For ZrSnS4 (P-4m2), the pressure is to be found at which the lattice parameter a equals 4.3244 Å within 0.0020 Å. Runs are made with PBEsol in VASP. Runs are limited to the following settings: 0, 1, 2 and 4 GPa.

At 0 GPa, a value of 4.3500 Å is obtained. Because pressure usually shortens the lattice parameters, a value that is too high indicates on which side the search should continue. Accordingly, 1 GPa is tried next, and 4.3370 Å is obtained.

A linear estimate from the last two results places the target near 2.0 GPa. The closest setting available is 2 GPa, which yields 4.3244 Å. The tolerance is met, and no further runs are needed. In all, three runs were made.